**Searching over the strain along [1-100] under uniaxial stress for a target density in Ga3InSe2S2 (P3m1)**

We wish to determine the strain along [1-100] under uniaxial stress that brings the density of Ga3InSe2S2 (P3m1) to 4.88 g/cm³, to within 0.01 g/cm³. The calculations are made in SIESTA 5.4.2 with LDA. Only the settings -3, -1.5, 0, +1.5 and +3 % are available for the calculations.

We begin at +3 % and obtain 4.84 g/cm³. Our result is too low, and we use what is known to decide the next step. As stretching a crystal usually lowers its density, the appropriate setting is 0 %. With it we obtain 4.91 g/cm³. A straight line through the last two results reaches the target at about +1.3 %. The nearest available setting is +1.5 %, which gives 4.87 g/cm³. With this result the target is met within the tolerance. In total the search required three runs.